Finding the biaxial strain in the (001) plane that gives Si2Ge3Sn (I-4m2) a set mean nearest-neighbour distance

We want to find the biaxial strain in the (001) plane at which the mean nearest-neighbour distance of Si2Ge3Sn (I-4m2) reaches 2.451 Å, within 0.002 Å. We answer this with calculations using LDA in GPAW 26.7.0. Only the following settings are possible for the runs: -1.5, -0.75, 0, +0.75 and +1.5 %.

The first result, at 0 %, is 2.436 Å.

The result was too low, so the setting had to change. From physics, stretching a crystal usually moves its atoms apart. This points to +0.75 %, which gave 2.443 Å.

The last two runs give a linear estimate of about +1.61 %. The nearest available setting is +1.5 %. It gives 2.451 Å.

This is within the tolerance, and the search is finished.